Screening crystals that contain bismuth for a target Young's modulus

Which of 11 crystals that contain bismuth has a Young's modulus of 76 GPa, within 3 GPa? We calculate the Young's modulus with MACE-MPA-0+D3(BJ) in MACE 0.3.16, one candidate at a time. The table below gives the formation energy for each candidate, taken from earlier calculations.

\begin{tabular}{lr}
\hline
candidate & formation energy (eV/atom) \\
\hline
YBiS2O (P4/nmm) & -1.89 \\
GeSnBi4Te8 (Cm) & -0.23 \\
ZnCdBi4O12 (Pm) & -1.04 \\
Bi5SbS9 (Cm) & -0.46 \\
La2TiBiO6 (R3) & -2.95 \\
TaPb2BiO6 (C2/m) & -1.95 \\
ScBi3O6 (R3) & -1.99 \\
LiBiI4 (C2/m) & -1.05 \\
Bi2Sb2Te5S (C2/m) & -0.22 \\
ScAlBi2O6 (P-6m2) & -2.35 \\
AlIn3Bi4 (P3m1) & 0.12 \\
\hline
\end{tabular}

Earlier results for crystals that contain bismuth show that those with a higher formation energy mostly have a lower Young's modulus, and we use this to guide the choice.

First, GeSnBi4Te8 is calculated, with a result of 44 GPa. Since the result is below the target, the next candidate should have a lower formation energy. We choose LiBiI4 (−1.05 eV/atom), which gives 21 GPa. LiBiI4 does not follow the rule of thumb, since its result lies further from the target. So the formation energy is not all that counts, and the search continues. Since the result is below the target, the next candidate should have a lower formation energy. We choose La2TiBiO6 (−2.95 eV/atom), which gives 77 GPa. That is within the tolerance, so the search ends with this crystal.